**The biaxial strain in the (0001) plane at which AlPO4 (P3_121) reaches a set band gap**

This section looks for the biaxial strain in the (0001) plane that gives AlPO4 (P3_121) a band gap of 5.58 eV, within 0.01 eV. All runs use PBE+D3(BJ) in VASP 6.6.1. The structures used here come from an earlier relaxation with PBE. Calculations are available only at -2, -1, 0, +1 and +2 %.

Run 1 is at 0 % and gives 5.51 eV. The target is higher than this. To learn which way to go, a second run is made at +2 %. It yields 5.42 eV. By a straight line through the last two results, the target lies at about -1.6 %. Of the available settings, -2 % is nearest. It yields 5.60 eV. The target lies between the results at -2 % and 0 %. The next run is at -1 %, between the two. It gives 5.55 eV. Between -2 % and -1 % there is no further setting. Their results enclose the target of 5.58 eV. Neither lies within the tolerance. -2 % is closest, with 5.60 eV. The target would be reached at about -1.6 % on a straight line.